Among 8 crystals that contain phosphorus, we want one with an effective electron mass of 0.34 mₑ, accepting a deviation of up to 0.01 mₑ. The candidates are run one by one with PBEsol in the unnamed plane-wave code. Below are the values of band gap for all candidates, as obtained in earlier calculations.

\begin{tabular}{lr}
\hline
candidate & band gap (eV) \\
\hline
GaPSe2S2 (C2) & 1.516 \\
BaNa3Sr2P3 (Amm2) & 1.186 \\
Al7Sb2As4P (R3m) & 0.475 \\
AlIn5As3P3 (Pm) & 0.406 \\
B3SbAsP (Cm) & 0.580 \\
Al7As5P2 (R3m) & 1.267 \\
MgCdSi2P4 (I-4) & 1.327 \\
Al4AsP3 (Amm2) & 1.206 \\
\hline
\end{tabular}

A useful guide comes from earlier results for crystals that contain phosphorus: where the band gap is larger, the effective electron mass is mostly larger as well.

1. Our first calculation was for BaNa3Sr2P3. Its effective electron mass is 0.37 mₑ.
2. That is too high, so the next candidate should have a smaller band gap. We chose Al7Sb2As4P, whose band gap is 0.475 eV, and it gives 0.34 mₑ.

This time the result is within the tolerance: Al7Sb2As4P has 0.34 mₑ, found after two runs.